**Finding a crystal with a target density among crystals of three elements**

The aim is to find, among 10 crystals of three elements, one with a density of 9.90 g/cm³ to within 0.20 g/cm³. I compute the density for one candidate at a time using MS2 in GPAW.

I use the known mean atomic mass of the candidates, given below, to guide the search.

| candidate | mean atomic mass (u) |
|---|---|
| ScInN2 (P4/mmm) | 46.9 |
| ScAl3N4 (P-43m) | 22.7 |
| NaLi2Sb (Heusler) | 39.7 |
| Al3GaP4 (P-43m) | 34.3 |
| ScAlN2 (P3m1) | 25.0 |
| Ga2CoRu (Heusler) | 74.9 |
| GaInP2 (P3m1) | 61.6 |
| TiNiGe (Pnma) | 59.7 |
| Al2AsP (P-4m2) | 40.0 |
| Li2GaPt (F-43m) | 69.7 |

In earlier results for crystals of three elements, candidates with a higher mean atomic mass mostly showed a higher density. I choose the next candidate accordingly. Al2AsP is calculated first and gives 3.06 g/cm³. Too low. A crystal with a higher mean atomic mass comes next, namely Ga2CoRu at 74.9 u, which gives 9.90 g/cm³. This crystal matches the target of 9.90 g/cm³ within the tolerance, so it is the one I was looking for. The search took two runs.